## Solution: choosing the share of Sc replaced by Al that gives ScN (rock salt) its wanted volume per atom

Using PET-MAD-S 1.6 in UPET, runs at several settings of share of Sc replaced by Al are made until the volume per atom of ScN (rock salt) lies within 0.10 Å³ of 9.17 Å³. At settings other than 0, 25, 50, 75 and 100 %, no runs are possible.

Starting at 25 %, the result is 10.66 Å³.

Since the value is too high and a single run gives no direction, a second run follows at 75 %, with 9.14 Å³.

The search therefore ends here, after two runs, with a result close enough to 9.17 Å³.